Among 10 films with (11-20) faces, one with an ionisation energy of 5.230 eV, within 0.050 eV, is sought. Candidates are calculated one at a time with r2SCAN+D3(BJ) in VASP. The crystal structures were relaxed beforehand with r2SCAN. The band gap of each candidate is known from earlier calculations:

| candidate | crystal structure | film | band gap (eV) |
|---|---|---|---|
| Zn2TeSe(11-20) | P3m1 | 8.4 Å | 2.41 |
| Al2SbP(11-20) | P3m1 | 18.4 Å | 1.00 |
| Ca2PI(11-20) | R-3m | 17.2 Å | 1.71 |
| Mg3HgSe2S2(11-20) | P3m1 | 10.4 Å | 2.15 |
| InBSb2(11-20) | P3m1 | 8.1 Å | 0.38 |
| In2SbAs(11-20) | R3m | 8.9 Å | 1.00 |
| ZnHgSeS(11-20) | R3m | 8.1 Å | 1.55 |
| Al4SbAs2P(11-20) | P3m1 | 10.2 Å | 1.40 |
| InAs(11-20) | wurtzite | 10.7 Å | 1.14 |
| Ga2InSbAs2(11-20) | P3m1 | 4.3 Å | 1.67 |

The choice is guided by earlier results for films with (11-20) faces: where the band gap is larger, the ionisation energy is mostly higher as well. Starting with InBSb2(11-20) gives 4.622 eV. The result is too low, so Al2SbP(11-20) follows, with a larger band gap of 1.00 eV. It yields 4.826 eV. A straight line through the last two points calls for a band gap of about 2.23 eV. Mg3HgSe2S2(11-20), whose band gap is 2.15 eV, comes nearest and gives 6.093 eV. A straight line through the last two results puts the target at a band gap of about 1.37 eV. Of those left, Al4SbAs2P(11-20) comes nearest (1.40 eV) and gives 5.207 eV. This crystal meets the target 5.230 eV within the tolerance and ends the search after four runs.